Which of these 10 crystals of four elements has an electronic permittivity of 5.03, within 0.10? The electronic permittivity is calculated for one candidate at a time with r2SCAN in the unnamed code. Here is the band gap of each candidate, from earlier calculations.

```
candidate   structure  band gap (eV)
Si2GeSn3N8         Cm           1.60
Cd2SiSnP4         I-4           1.58
MgAlGaO4           Cm           3.98
ThPbI5Br           Cc           2.83
HfSi3Ge2N8         Cc           3.54
K2TaNbO6       P4/mmm           2.00
Ba2HfTiO6       Fm-3m           2.90
Cs2BiSbO4          C2           2.66
Ba2TiSnO6       Fm-3m           3.41
CaMgC2O6          R-3           5.87
```

In earlier results for crystals of four elements, the electronic permittivity was mostly lower where the band gap was larger. This helps decide which candidate to try. The search opens with MgAlGaO4, whose electronic permittivity is 3.25. The last result sits below the target. Next comes Ba2HfTiO6, with its smaller band gap of 2.90 eV, and it gives 5.04. This crystal meets the target, and we stop.